### Screening crystals of space group I-4 for a target longitudinal speed of sound

One at a time, candidates from 11 crystals of space group I-4 are calculated with HSE06 in VASP, until one shows a longitudinal speed of sound of 5.3 km/s within 0.1 km/s. For each candidate, the mean atomic mass is already known:

\begin{tabular}{lr}
\hline
candidate & mean atomic mass (u) \\
\hline
CaMgInAgSe4 & 75.37 \\
Mg2SiPbP4 & 50.97 \\
Al2CuAuSe4 & 78.80 \\
Ga2CuAgSe4 & 78.34 \\
AlCdAgHgTe4 & 119.78 \\
Al2CuAgTe4 & 91.97 \\
Cd4TeSeS2 & 90.04 \\
Ga4Si2SeS & 55.76 \\
Mg2SiSnAs4 & 61.89 \\
GaInCdSiAs4 & 78.09 \\
Cd2SiGeP4 & 56.18 \\
\hline
\end{tabular}

Earlier results for crystals of space group I-4 show that those with a higher mean atomic mass mostly have a lower longitudinal speed of sound. This guides the choice of the next candidate.

The search starts with GaInCdSiAs4, whose longitudinal speed of sound comes out as 4.7 km/s.

Too low, so Mg2SiSnAs4 is tried next, with a lower mean atomic mass of 61.89 u. Its result is 4.9 km/s.

To bring the value up, a crystal with a lower mean atomic mass is chosen: Mg2SiPbP4, at 50.97 u. It gives 5.5 km/s.

By a linear estimate from the last two results, the target lies near a mean atomic mass of 54.61 u. The closest remaining candidate is Ga4Si2SeS (55.76 u), which gives 5.4 km/s.

This crystal is the one that was looked for, so the search ends after four runs.